Density of Cd2I3Cl (R-3m) as a function of biaxial strain in the (0001) plane

Question: at which biaxial strain in the (0001) plane does the density of Cd2I3Cl (R-3m) reach 5.317 g/cm³, within 0.008 g/cm³? We answer this with PBE+D3(BJ) calculations in Quantum ESPRESSO. The list of possible settings is fixed: -0.8, 0, +0.8 and +1.6 %. Runs at other settings are not possible.

Run 1 is at 0 % and gives 5.269 g/cm³. The search stands at a value that is too low. It is known that stretching a crystal usually lowers its density. Following that, the next setting is -0.8 %. It gives 5.322 g/cm³. That is within the tolerance of the target. The search ends here.